Which of 8 crystals that contain bromine has a band gap of 1.920 eV, within 0.060 eV? We answer this by calculating one candidate at a time with r2SCAN+D4 in VASP 6.6.1. The crystal structures had been relaxed with r2SCAN+D3(BJ) before these calculations. We already know the mean atomic mass of all candidates, as listed here.

```
candidate,structure,mean atomic mass (u)
Cd3Br4Cl2,P-1,80.86
BiTeBr,Pnma,138.83
BiSeBr,Pnma,122.62
BiBrO,Pnma,101.63
C5Br4,P2_1/c,42.19
SbBr3,R-3,90.37
SiBr4,P2_1/c,69.54
BiSBr,Pnma,106.98
```

Among crystals that contain bromine, a higher mean atomic mass mostly goes with a smaller band gap, as earlier results show. We use this to choose which candidate to calculate. For C5Br4, the first candidate, the band gap is 2.077 eV. That is too high, so a crystal with a higher mean atomic mass is next: SiBr4, with a mean atomic mass of 69.54 u. It gives 4.661 eV. Contrary to the rule of thumb, SiBr4 took us further from the target. The mean atomic mass evidently does not decide everything, and the search goes on. Since we are above the target, we move to a higher mean atomic mass. BiTeBr, at 138.83 u, gives 1.478 eV. A straight line through the two latest points gives a mean atomic mass of about 129.21 u. The nearest candidate left is BiSeBr (122.62 u), which gives 1.901 eV. The search is complete: this is the crystal we were after, found after four runs.